At which share of Zr replaced by Hf does the lattice parameter a of ZrTaN2 (P-6m2) reach 3.065 Å, within 0.001 Å? Calculations with PBE in the unnamed code answer this. Sampling is restricted to 0, 33.3, 66.7 and 100 %, with nothing in between.

The search begins at 100 %, with a result of 3.047 Å.

A first run at the outermost setting fell short, giving a value that was too low. Settings on the opposite side are all that remain. At 33.3 %, the result is 3.059 Å.

That step went the right way but not far enough, so 0 % is next. It gives 3.065 Å.

This falls within the tolerance, so the search for 3.065 Å ends with three runs.

The table gives every run in order of execution.

```
share replaced (%)  a (Å)
100                 3.047
33.3                3.059
0                   3.065
```